**Matching a set density of states near the Fermi level among crystals that contain vanadium**

Target: a density of states near the Fermi level of 0.4 states/eV per atom, within 0.1 states/eV per atom, among 14 crystals that contain vanadium. Calculations run one candidate at a time, with PBE in GPAW 26.7.0. Each candidate and its mean nearest-neighbour distance, computed earlier:

| candidate | mean nearest-neighbour distance (Å) |
|---|---|
| VSiGe (F222) | 2.53 |
| ZrTi2VC4 (Pmmm) | 2.15 |
| HfVP2 (Imm2) | 2.48 |
| VFe2Si (Heusler) | 2.44 |
| Ta3V3GaGe (R3) | 2.56 |
| V6AlP (Pm-3) | 2.38 |
| TaV2 (cubic Laves) | 2.67 |
| V6FeGe (Pm-3) | 2.38 |
| VWO4 (Cmmm) | 1.97 |
| V3Fe3Sn2 (P-6m2) | 2.56 |
| BaV2PbSe6 (P-6m2) | 2.70 |
| TaVSiC (R3m) | 2.23 |
| VInSnC (P3m1) | 2.16 |
| ScVC2 (R-3m) | 2.15 |

Earlier results for crystals that contain vanadium show that those with a larger mean nearest-neighbour distance mostly have a higher density of states near the Fermi level. This guides the choice. Starting with VSiGe: 0.6 states/eV per atom. Since the value is too high, V6AlP is tried next for its smaller mean nearest-neighbour distance of 2.38 Å. It gives 1.4 states/eV per atom. The result for V6AlP moved away from the target, against the rule of thumb, so the mean nearest-neighbour distance is not all that counts. The search goes on. Since the value is too high, VWO4 is tried next for its smaller mean nearest-neighbour distance of 1.97 Å. It gives 0.4 states/eV per atom. This is the crystal sought, and the search ends.